The question here is which of 12 crystals that contain indium has a minimum direct gap of 1.472 eV, within 0.080 eV. We calculate the minimum direct gap one candidate at a time with r2SCAN in VASP 6.6.1. From earlier calculations, we already know the formation energy of each candidate:

```
candidate    structure  formation energy (eV/atom)
YGaIn2N4            Cm                     −0.5929
In2Pb2O5          Ima2                     −1.4584
ScAl2InN4         P2/m                     −1.1629
Al5InSb4As2       P3m1                     −0.3275
AlGaIn2Sb4          Cm                     −0.2353
YSc2InN4          R-3m                     −1.5585
AlGa3In4N8        P3m1                     −0.4320
Ga3In3As5P        Pmm2                     −0.3999
ScInPN            P3m1                     −0.8364
Al5In3P8          P3m1                     −0.5702
ScAl2InO6        P-3m1                     −3.1007
In5As4P             Cm                     −0.3864
```

Earlier results give a useful rule for crystals that contain indium: where the formation energy is higher, the minimum direct gap is mostly smaller. We let this guide the choice. We start with YGaIn2N4, and its minimum direct gap comes out as 0.942 eV. As the result falls short of the target, ScAl2InN4, with a lower formation energy of −1.1629 eV/atom, is calculated next and gives 2.337 eV. From the last two results, a straight line says we need a formation energy of roughly −0.8095 eV/atom. Among the remaining crystals, ScInPN is nearest with −0.8364 eV/atom. Its result is 1.434 eV. That settles it: this is the crystal we were looking for, found after three runs.